Finding the strain along [110] under uniaxial stress that gives ZrHfO4 (P-4m2) a chosen minimum direct gap

For ZrHfO4 (P-4m2), we look for the strain along [110] under uniaxial stress that gives a minimum direct gap of 4.78 eV (within 0.01 eV). Calculations with SCAN in VASP will tell us. The structures used here were not relaxed with the same method. They had been relaxed with PBE first. We can only run the calculation at a fixed set of settings. These are 0, +1, +2 and +3 %.

First try: 0 %. This gives 4.85 eV. We started at the extreme setting. The value was too high. So we can only move in one direction, and +2 % comes next. It gives 4.68 eV.

Fit a straight line to the last two points. The target falls at roughly +0.8 %. So we run at +1 %, the nearest setting. We get 4.78 eV. This is close enough. At +1 % we get 4.78 eV, which meets the target. We needed three runs.

The runs above are summarised below. Read the table from top to bottom to follow the order of work.

| strain (%) | minimum direct gap (eV) |
|---|---|
| 0 | 4.85 |
| 2 | 4.68 |
| 1 | 4.78 |